Finding the biaxial strain in the (0001) plane that gives Cd4Te3Se (P3m1) a chosen strain normal to the plane

For Cd4Te3Se (P3m1), the strain normal to the plane should reach 1.433 %, within 0.100 %. The biaxial strain in the (0001) plane needed is found with MACE-MPA-0 in MACE. Calculations are available only at -2, -1, +1 and +2 %.

The search starts at +2 %, which gives −1.417 %. So far the result is too low, and a crystal that is stretched in a plane usually gets thinner across it. The search therefore continues with −1 %, giving 0.708 %. The last two runs, joined by a straight line, point to about −2.0 %. At −2 %, the nearest available setting, the value is 1.422 %. This meets the target of 1.433 % within the tolerance after three runs.